At what biaxial strain in the (0001) plane does the volume per atom of Hf2Ti3N5 (R-3m) reach 10.736 Å³ within 0.020 Å³? Runs with PBE in VASP settle this. Calculations are available only at -1, 0, +1 and +2 %, so the answer must be chosen from these settings.

A first calculation at 0 % yields 10.460 Å³. The value so far is too low. Since stretching a crystal usually gives it more volume, the next run uses +1 %, which gives 10.593 Å³.

A straight line through the two latest results gives about +2.1 % for the target. The nearest available setting, +2 %, yields 10.727 Å³. With this result inside the tolerance, the search stops.